Finding the biaxial strain in the (0001) plane that gives La2LuYO6 (P3m1) a chosen mean nearest-neighbour distance

The task here is to find the biaxial strain in the (0001) plane at which the mean nearest-neighbour distance of La2LuYO6 (P3m1) comes to 2.2771 Å, within 0.0006 Å. We answer it by calculation with PBEsol in VASP 6.6.1. Only a discrete set of settings can be examined here, namely -2.25, -1.5, -0.75 and 0 %.

A first calculation at -0.75 % yields 2.2784 Å.

The value so far is too high. Since stretching a crystal usually moves its atoms apart, the next setting lies on the side that corrects this, and it is -1.5 %. It gives 2.2753 Å.

The search ends without a setting that meets the tolerance. The neighbouring settings -1.5 % and -0.75 % give results on either side of 2.2771 Å, and of these -0.75 % comes closest, with 2.2784 Å. Interpolating linearly between them places the target at about -1.06 %.